Screening crystals of space group P-43m for a target density

Using VASP with revTPSS, the workflow calculates the density of 9 crystals of space group P-43m one by one until it finds a value of 4.041 g/cm³, within 0.200 g/cm³.

Already known for every candidate, the mean atomic mass is given in the following table.

```
candidate,mean atomic mass (u)
Sn3As4,93.69
NbCu3S4,51.47
TaCu3S4,62.48
Nb4Fe4SbAs3,78.46
Sc3BePS4,33.68
VCu3S4,46.23
Ge3As4,73.94
InB3P4,33.89
Hg4Te3Se,158.02
```

The choice is guided by earlier results for crystals of space group P-43m, where the density is mostly higher when the mean atomic mass is higher.

1. Beginning with InB3P4, the workflow obtains a density of 3.805 g/cm³.
2. The result falls short of the target, so the search moves to VCu3S4, whose mean atomic mass of 46.23 u is higher. It gives 3.969 g/cm³.

The result matches the target of 4.041 g/cm³ within the tolerance, so the search stops with this crystal.